# A target effective hole mass among crystals that contain gallium

The task is to find, among 10 crystals that contain gallium, one whose effective hole mass is 0.22 mₑ, within 0.01 mₑ. Candidates are calculated one after another with PBE+D3(BJ) in SIESTA.

For each candidate, the band gap from earlier calculations is listed here.

```
candidate           band gap (eV)
GaAlP2 (P-4m2)               1.58
Al3GaTeSe3 (Cm)              1.05
AlGa4As5 (R3m)               0.58
Ga5InAs5P (Cm)               0.32
GaInSeS (R3m)                0.59
GaInS2 (P-6m2)               1.09
GaP (zinc blende)            1.67
Al2Ga2Sb3As (Fmm2)           0.41
AlGa3In4Se4S4 (Pm)           0.84
AlGaInSe2S (Cm)              1.14
```

Earlier results for crystals that contain gallium show that those with a larger band gap mostly have a larger effective hole mass. We use this to guide the choice.

1. For AlGa3In4Se4S4, the first crystal calculated, the effective hole mass is 0.28 mₑ.
2. The last value is too high. A smaller band gap points to GaInSeS, at 0.59 eV, which gives 0.22 mₑ.

This is the crystal we were looking for, so the search ends here.